This page follows a search among 12 crystals that contain nickel for a density of 5.741 g/cm³, within 0.400 g/cm³. Each candidate gets its own SevenNet-0 calculation in SevenNet. The following table gives the mean atomic mass, known in advance, for each candidate.

```
candidate,structure,mean atomic mass (u)
TiNi2Pt,Heusler,90.1
ZrNiSn,P-62m,89.5
Mg2Ni2Sn,P4/mbm,56.9
NiPdRuSi6,I4mm,48.3
Zr3Ti3Al2Ni,Amm2,58.9
CoNiCu,I4mm,60.4
FeNiAuPt,Pmmm,126.6
Fe2CoNiPt3Rh,Pm,114.7
Co6Ni5Ru3,P3m1,67.9
Mg4ZnNi3O8,P-6m2,29.2
NiPt,P4/mmm,126.9
FeCoNiRe,Pmmm,89.9
```

For crystals that contain nickel, earlier results link a higher mean atomic mass to a higher density in most cases, and we pick candidates accordingly.

For FeCoNiRe, the first candidate, we get 12.798 g/cm³.

Too high, so we pick Mg4ZnNi3O8, with a lower mean atomic mass of 29.2 u, and get 4.228 g/cm³.

A straight line through the last two results puts the target at a mean atomic mass of about 39.9 u. Of the crystals left, NiPdRuSi6 comes nearest, with 48.3 u. It gives 5.376 g/cm³.

This is the crystal we look for, and no further candidates are needed.